We look for the biaxial strain in the (001) plane that gives WMoS4 (Pm) a volume per atom of 17.481 Å³, within 0.030 Å³. Each run is a PBE+D3(BJ) calculation in VASP. Runs were possible at a fixed set of settings only. These were 0, +0.75, +1.5 and +2.25 %.

The search begins at +2.25 %, with a result of 17.856 Å³. It is known that stretching a crystal usually gives it more volume. With the value too high, the search turns to +1.5 %. The result there is 17.663 Å³. A linear estimate puts the target at roughly +0.79 %. We try +0.75 %, the nearest setting, and get 17.470 Å³. That meets the target of 17.481 Å³, so the search is over.